**Maximum zone-centre phonon frequency without LO shift across crystals that contain oxygen: a search for a target value**

The target is a maximum zone-centre phonon frequency without LO shift of 894.99 cm⁻¹, with a tolerance of 10.00 cm⁻¹. We compute candidates from 12 crystals that contain oxygen one after the other, using MACE-MPA-0+D3(BJ) in MACE 0.3.16. The candidates and their known mean atomic mass are:

```
candidate,mean atomic mass (u)
SrHfAl2O6 (I-42m),41.6
KLaSn2O6 (Fm-3m),51.1
Si2GePbO8 (C2),38.7
Ba2Ti3SnO9 (P4/mmm),45.4
Li2TaPO6 (R-3),32.2
LiBH8O7 (P-1),8.1
LaScO3 (I4/mcm),46.4
LaZrNO2 (Pmma),55.2
LaScAl2O6 (R32),33.4
MgSiSb2O8 (Amm2),35.3
LuNbSi2O8 (I-4m2),37.7
ScBiS2O (P4/nmm),66.8
```

Among crystals that contain oxygen, a higher mean atomic mass has mostly gone together with a lower maximum zone-centre phonon frequency without LO shift in earlier results, and the search makes use of this.

We start with LaScO3. The calculation gives 729.15 cm⁻¹.

This is too low, so we take a crystal with a lower mean atomic mass next: Ba2Ti3SnO9, whose mean atomic mass is 45.4 u. It gives 694.61 cm⁻¹.

The rule of thumb fails for Ba2Ti3SnO9, so more than the mean atomic mass matters here. We go on with the search. To raise the result, we pick SrHfAl2O6, whose mean atomic mass is lower at 41.6 u. The calculation gives 765.80 cm⁻¹.

A linear estimate from the last two results places the target near a mean atomic mass of 34.7 u. We take MgSiSb2O8, the closest remaining candidate at 35.3 u, and obtain 885.65 cm⁻¹.

This crystal matches the target of 894.99 cm⁻¹, and the search stops after four runs.